## On the biaxial strain in the (010) plane required for a given minimum direct gap of Si2GeSnO8 (Imm2)

This problem asks for the biaxial strain in the (010) plane that brings the minimum direct gap of Si2GeSnO8 (Imm2) to 4.3 eV, within 0.1 eV. Each run is an HSE06 calculation in the unnamed plane-wave code. The structures entering these calculations were taken from an earlier relaxation with PBEsol. A run may be performed at each of the settings -2, -1, 0, +1 and +2 %, but at no other setting.

The first run, at 0 %, gives 4.6 eV. As the value exceeds the target and one point gives no direction, a second calculation is carried out at +1 %. It yields 4.3 eV. This is within the tolerance, and the search ends here.